Which of 11 crystals that contain gallium has a band gap of 0.428 eV, to within 0.070 eV? Candidates are calculated one after another with PBE in VASP. The mean atomic mass of each candidate is already known and is listed below.

| candidate | mean atomic mass (u) |
|---|---|
| Al3Ga5O12 (P1) | 31.1 |
| GaAuTe2 (P4/nmm) | 130.5 |
| Y2Sc2GaN5 (I4/mmm) | 40.7 |
| YSc2Ga2InN6 (C2) | 43.1 |
| YGaIn2N4 (Cm) | 55.5 |
| Ga3In3Sb4As2 (Cm) | 99.2 |
| Ga3In2As2P3 (Cm) | 68.2 |
| Al2Ga2Sb3As (Cm) | 79.2 |
| Ga2AsP (P2_13) | 61.3 |
| NaGa6Pd (P4/mmm) | 68.5 |
| Ga2AsN (Pmn2_1) | 57.1 |

Among crystals that contain gallium, earlier results indicate that a higher mean atomic mass mostly goes with a smaller band gap. The choice of candidates follows this trend.

Ga2AsP is taken as the starting candidate, and its band gap is found to be 0.000 eV. Too low. The search turns to YSc2Ga2InN6, whose mean atomic mass of 43.1 u is lower, and finds 1.701 eV. The straight line defined by the last two results meets the target at a mean atomic mass of approximately 56.7 u. The next calculation is therefore for Ga2AsN, whose mean atomic mass of 57.1 u is the closest available, and it gives 0.000 eV. Linear estimation from the two latest results points to a mean atomic mass near 53.6 u. The remaining candidate closest to this is YGaIn2N4 (55.5 u), for which the result is 0.395 eV. With this result inside the tolerance, the crystal sought has been found after four runs.